Search for a target ionisation energy among films that contain oxygen

The aim is a crystal among 14 films that contain oxygen whose ionisation energy is 5.96 eV, within 0.10 eV. The ionisation energy is obtained with r2SCAN in the unnamed plane-wave code for one candidate after another. Below is the mean nearest-neighbour distance of each candidate, taken from earlier calculations.

```
candidate,crystal structure,film,mean nearest-neighbour distance (Å)
Mg2ZnCdO4(11-20),P3m1,5.0 Å,1.937
CdSn2O3(100),C2/m,9.1 Å,2.125
LaAgSO(100),P4/nmm,16.4 Å,2.467
YTaO4(110),C2/c,14.2 Å,1.956
BaZrO3(100),I4/mcm,11.9 Å,2.161
KSbO3(10-11),R-3,9.1 Å,2.082
Na2HfZnO4(010),C2/m,7.8 Å,2.076
Mg2As2O7(110),C2/m,10.4 Å,1.742
KNa2AsO4(100),I-42m,8.6 Å,1.953
TiO2(110),Pbcn,7.0 Å,1.824
Zn2SiO4(010),Pbam,4.7 Å,1.813
MgZnO2(11-20),P3m1,6.5 Å,1.904
LiGeBO4(100),I-4,9.0 Å,1.564
CdO(001),P4_2/mnm,7.2 Å,2.113
```

The choice among films that contain oxygen is guided by earlier results. Within films that contain oxygen, a larger mean nearest-neighbour distance mostly comes with a lower ionisation energy. First, LaAgSO(100) is calculated: 4.09 eV. The target lies above this value, so CdSn2O3(100), at a smaller mean nearest-neighbour distance of 2.125 Å, is calculated next: 4.57 eV. Too low, so the search moves to a smaller mean nearest-neighbour distance. MgZnO2(11-20), with 1.904 Å, gives 5.91 eV. This crystal meets the target of 5.96 eV, so the search stops here.